Which of 8 crystals of four elements has a volume per atom of 9.657 Å³, within 0.800 Å³? Calculations in the unnamed plane-wave code with PBE answer this, one candidate after another.

The following table gives one known value per candidate, the mean atomic mass.

| candidate | structure | mean atomic mass (u) |
|---|---|---|
| Na6ZnAlSn | Cm | 39 |
| Ti4WCN4 | Imm2 | 44 |
| KBa4Bi3O | I4/mcm | 137 |
| Ga3Ni3P4Cl4 | Imm2 | 46 |
| HfRuPb2O6 | P4/mmm | 79 |
| LaNi2SiPb | I4mm | 98 |
| Mn6AlAuC2 | P4/mmm | 58 |
| Cd6Te3Se2S | Cm | 104 |

For crystals of four elements, earlier results link mean atomic mass and volume per atom. When the mean atomic mass is higher, the volume per atom is mostly larger as well. This guides the search. HfRuPb2O6 is the first candidate. It gives a volume per atom of 13.597 Å³. The result is too high. The search moves to a lower mean atomic mass. The next candidate is Mn6AlAuC2, at 58 u. It yields 11.617 Å³. Since the result is too high, the next candidate has a lower mean atomic mass. It is Ti4WCN4, whose mean atomic mass is 44 u. The calculation gives 9.805 Å³. This value is close enough to 9.657 Å³. The search is complete after three runs.